Find, among 10 crystals that contain germanium, one with a shear modulus of 47 GPa within 2 GPa. Each candidate is calculated in turn with MACE-MPA-0 in MACE 0.3.16.

Below, formation energy for each candidate, taken from earlier calculations.

| candidate | structure | formation energy (eV/atom) |
|---|---|---|
| La2Mn3Ir3Ge4 | P2/m | -0.491 |
| LaMg2Ge2 | P-3m1 | -0.508 |
| Si5Ge2C3 | R3m | 0.378 |
| YNbSiGeO8 | I-4m2 | -2.720 |
| Si7Ge | P-43m | 0.007 |
| CoAuSiGe | Pmn2_1 | -0.042 |
| Ni3IrSi2Ge2 | Pm | -0.441 |
| MgIn2GeO6 | P-6m2 | -1.835 |
| NiPdGe2 | P2_1/m | -0.369 |
| Mg2NbGeO6 | R3 | -2.444 |

For crystals that contain germanium, earlier results show that those with a higher formation energy mostly have a lower shear modulus, so the choice follows formation energy.

We start with Ni3IrSi2Ge2: 69 GPa.

Since the value is too high, Si7Ge follows, its formation energy being higher at 0.007 eV/atom. It yields 48 GPa.

The search ends here: this crystal is the one sought, after two runs.